Out of 16 crystals that contain selenium, which one has a Young's modulus of 16.80 GPa, to within 1.00 GPa? I calculated the candidates one by one with SevenNet-l3i5+D3(BJ) in SevenNet.

Here is the formation energy for each candidate, taken from earlier calculations:

| candidate | formation energy (eV/atom) |
|---|---|
| ZrSe2 (CdI2 type) | -1.32 |
| BiSb3Te2Se4 (Pm) | -0.24 |
| BaMgTeSe (R3m) | -1.45 |
| Bi4Se5S (Pm) | -0.41 |
| TiSnSe4 (P3m1) | -0.71 |
| MgZnSe2 (R3m) | -0.93 |
| WMo3Te2Se6 (Pm) | -0.54 |
| Zn7HgSe2S6 (Cm) | -0.72 |
| Ga4TeSe2S (P3m1) | -0.51 |
| BeCd3Te2Se2 (P3m1) | -0.40 |
| Ga3In3Se4S2 (Cm) | -0.54 |
| LiScSe2 (I4_1/amd) | -1.64 |
| GaIn5Se5S (P3m1) | -0.50 |
| Zr2Se3S (Cm) | -1.39 |
| KNa3Se2 (P-4m2) | -1.08 |
| Se3Cl2 (P2_1/c) | -0.23 |

Among crystals that contain selenium, the earlier results show a trend: a higher formation energy mostly comes with a lower Young's modulus. This tells us where to look.

The first candidate is BeCd3Te2Se2, with a Young's modulus of 35.55 GPa.

The value is above the target. A crystal with a higher formation energy is needed, so I took Se3Cl2 (formation energy of -0.23 eV/atom), and it gives 16.42 GPa.

So this is the one, and the search ends after two runs.